## Searching crystals that contain copper for a desired formation energy

Our target is a formation energy of -1.124 eV/atom, within 0.040 eV/atom, among 11 crystals that contain copper. Candidates are calculated one at a time with PBE in the unnamed code.

For reference, the table below lists the mean nearest-neighbour distance of each candidate, taken from earlier calculations.

```
candidate     structure  mean nearest-neighbour distance (Å)
ZrCu                 Cm                               2.6516
ZnCu2PbS4           I-4                               2.3566
Al8Cu4AgIr3          Cm                               2.5054
Cu5AgSn2           Pmm2                               2.6750
GaCuAsCl     I2_12_12_1                               2.4173
FeCuTeO            P3m1                               2.1292
CuInS2           Pmn2_1                               2.3654
Mg2ZnCuO4           R3m                               2.1297
CuPdSi4            R-3m                               2.4504
Cu5Pt              C2/m                               2.5989
ScCuS2           Pmn2_1                               2.3444
```

For crystals that contain copper, earlier results indicate that the formation energy is mostly higher where the mean nearest-neighbour distance is larger. We rely on this when choosing candidates.

1. First in line is GaCuAsCl. Its formation energy is -0.275 eV/atom.
2. Being above the target, this calls for a candidate with a smaller mean nearest-neighbour distance. Mg2ZnCuO4, at 2.1297 Å, gives -1.714 eV/atom.
3. This is too low, so we turn to a crystal with a larger mean nearest-neighbour distance: ZnCu2PbS4, whose mean nearest-neighbour distance is 2.3566 Å. It gives -0.374 eV/atom.
4. The result exceeds the target, which points to a smaller mean nearest-neighbour distance. We therefore take ScCuS2 (2.3444 Å) and obtain -1.118 eV/atom.

This is within the tolerance of the target value, so this crystal is the one we were looking for, found after four runs.